# Target elastic constant C12 for ScIn3O6 (R3): search over share of In replaced by Ga

Calculations with SevenNet-0 in SevenNet 0.13.0 are used to determine the share of In replaced by Ga at which the elastic constant C12 of ScIn3O6 (R3) equals 147.33 GPa, within 0.40 GPa. Runs can be performed at 0, 33.3, 66.7 and 100 %, and at no other setting.

The search starts at 0 %, with a result of 139.43 GPa. The first run used the extreme setting at one end of the available range, and its value was already too low. Only settings on one side of it could therefore raise the value, and the next run used 33.3 %, which gave 147.17 GPa. This lies within the tolerance of the target value, and the search ends here.